The problem is to find the thickness of a film with (110) faces at which the minimum direct gap of GaAs (zinc blende) reaches 0.769 eV, within 0.020 eV. Calculations with PBE in GPAW are used to answer it. Only the settings 6.1, 10.2, 14.2 and 18.3 Å may be used for runs. Intermediate values are not accessible.

At 10.2 Å, the initial run gives 0.930 eV. This value is too high. One run alone cannot show which way to go, so we next calculate at 18.3 Å, with the result 0.657 eV. The results at 10.2 Å and 18.3 Å lie on either side of the target, so we choose 14.2 Å, which lies between them. This gives 0.765 eV. This lies within the tolerance of the target, and the search ends here after three runs.

The runs described above are collected in the following table, in the order in which they were carried out.

| thickness (Å) | minimum direct gap (eV) |
|---|---|
| 10.2 | 0.930 |
| 18.3 | 0.657 |
| 14.2 | 0.765 |